The aim is to find, among 14 crystals of space group P-3m1, one with a maximum zone-centre phonon frequency without LO shift of 189 cm⁻¹, within 20 cm⁻¹. Candidates are calculated one by one with PBEsol in VASP 6.6.1.

From earlier calculations, the candidates have the following bulk moduli:

```json
[
  {"candidate": "Ni2RuSi6", "bulk modulus (GPa)": 162.43},
  {"candidate": "RbAu3Se2", "bulk modulus (GPa)": 15.76},
  {"candidate": "GaIn2Cu3O6", "bulk modulus (GPa)": 141.11},
  {"candidate": "NiPdSn2", "bulk modulus (GPa)": 125.45},
  {"candidate": "CdPb2Te3", "bulk modulus (GPa)": 48.39},
  {"candidate": "BaMg2Bi2", "bulk modulus (GPa)": 35.38},
  {"candidate": "Hf2PC", "bulk modulus (GPa)": 189.45},
  {"candidate": "Al3Ni2", "bulk modulus (GPa)": 142.55},
  {"candidate": "PdPtTe4", "bulk modulus (GPa)": 67.39},
  {"candidate": "CuAgGe2", "bulk modulus (GPa)": 93.47},
  {"candidate": "HfTi2CN2", "bulk modulus (GPa)": 267.09},
  {"candidate": "Cs2NaBr3", "bulk modulus (GPa)": 14.27},
  {"candidate": "Al3Cu2", "bulk modulus (GPa)": 111.77},
  {"candidate": "Y2SeO2", "bulk modulus (GPa)": 118.88}
]
```

For crystals of space group P-3m1, earlier results show bulk modulus and maximum zone-centre phonon frequency without LO shift mostly rising together. A higher bulk modulus therefore points to a higher maximum zone-centre phonon frequency without LO shift.

Candidate one is Al3Ni2, at 380 cm⁻¹. The value exceeds the target, which points to a lower bulk modulus. PdPtTe4, with 67.39 GPa, gives 188 cm⁻¹. This is the crystal the search was looking for.